This section determines which pressure brings the maximum zone-centre phonon frequency without LO shift of ZrO2 (P4_2/nmc) to 683.89 cm⁻¹ within 2.00 cm⁻¹, using r2SCAN in VASP. Calculations are available only at 0, 2.5, 5 and 7.5 GPa.

The search starts at 0 GPa, where the result is 648.17 cm⁻¹. A value that is too low at the extreme setting of the range leaves only one direction open. The search continued with 2.5 GPa and obtained 660.55 cm⁻¹.

A straight line through the previous two results crosses the target at about 7.2 GPa. Taking the nearest available setting, 7.5 GPa, yields 682.79 cm⁻¹. The result is close enough to 683.89 cm⁻¹ to lie within the tolerance, so the search stops here.

The following table summarises every run discussed above, listed in the order of execution.

```
pressure (GPa)  max. phonon at Γ, no LO shift (cm⁻¹)
0                                             648.17
2.5                                           660.55
7.5                                           682.79
```